Our question concerns GaInTeSe (Fmmm): which biaxial strain in the (001) plane yields a volume per atom of 30.328 Å³ within 0.040 Å³? We proceed by running PBE calculations in CP2K. Since calculations could be done at 0, +0.75, +1.5 and +2.25 % only, the question must be answered among these values.

A first calculation at 0 % yields 29.742 Å³. +1.5 % is the next choice: the value is too low, and stretching a crystal usually gives it more volume. It yields 30.343 Å³. The result is therefore acceptable and no further runs are needed.